For LiNbSe3 (R-3c), the volume per atom should be 22.2 Å³, within 0.1 Å³. Which pressure gives this? PET-MAD-S 1.6 calculations in UPET are used to find out. We can run the calculation at 0, 1, 2 and 4 GPa only.

The first run is at 0 GPa. It gives 22.6 Å³. The result is too high. Recall that pressure lowers the volume per atom. We therefore try 2 GPa and get 21.9 Å³. Draw a straight line through the last two results. It meets the target near 1.1 GPa. So the next run is at 1 GPa, which gives 22.2 Å³. This meets the target 22.2 Å³. No further runs are needed.